To find the biaxial strain in the (0001) plane that brings the maximum zone-centre phonon frequency without LO shift of AlGaSbAs (P3m1) to 306.76 cm⁻¹ (tolerance 2.00 cm⁻¹), we ran a series of PBEsol calculations in VASP 6.6.1. Only the settings -2, -1, 0, +1 and +2 % are accessible in the present set of runs.

At 0 %, the initial calculation yields 323.46 cm⁻¹.

A second run at +2 %, made because the first value was too high and the direction not yet known, yields 307.53 cm⁻¹.

Since this result is within the tolerance, no further runs were needed. In total, the search took two runs.